Calculations with PBE in VASP 6.6.1 are used to find the strain along [001] under uniaxial stress at which the density of W2MoO9 (Cmmm) comes to 5.48 g/cm³, allowing a deviation of 0.01 g/cm³. Only the settings -1.6, -0.8, 0, +0.8 and +1.6 % are accessible to calculation.

The search begins at -1.6 %, where the value obtained is 5.56 g/cm³. At this stage the result is too high. It is known that stretching a crystal usually lowers its density, and the search therefore moves to -0.8 %, where the value is 5.52 g/cm³. On a linear estimate from the preceding two runs, the target should be met near 0.00 %. The next run is at 0 %, the nearest setting available, and gives 5.48 g/cm³. This result agrees with the target of 5.48 g/cm³ within the tolerance, and the search ends after three runs.